At which share of Cd replaced by Hg does the lattice parameter a of CdTe (zinc blende) reach 6.571 Å, within 0.002 Å? PBE+D3 calculations in CP2K 2026.2 answer this. Runs are possible at 0, 25, 50, 75 and 100 %, and at no other setting.

A first run at 100 % returns 6.589 Å. We start at the end of the available settings, and the value comes out too high. The remaining settings all lie on one side, so we take 75 % next and find 6.580 Å. A straight line through the last two runs reaches the target at about 50 %. The nearest available setting, 50 %, gives 6.571 Å. The result meets the target 6.571 Å within the tolerance, and we stop here after three runs.